**Adjusting the share of Mg replaced by Zn to set the density of MgCN2 (R-3m)**

The aim was to find the share of Mg replaced by Zn that brings the density of MgCN2 (R-3m) to 3.3 g/cm³, within a tolerance of 0.1 g/cm³, on the basis of r2SCAN calculations carried out in the unnamed plane-wave code. Runs can be carried out only at 0, 25, 50, 75 and 100 %, with no intermediate settings.

The search starts at 0 % with a result of 2.5 g/cm³.

With the first run placed at one end of the range of settings and its result too low, all remaining candidates lie on a single side. Among them, 50 % comes next, and it gives 3.3 g/cm³. This value is within the tolerance, so the search ends after two runs.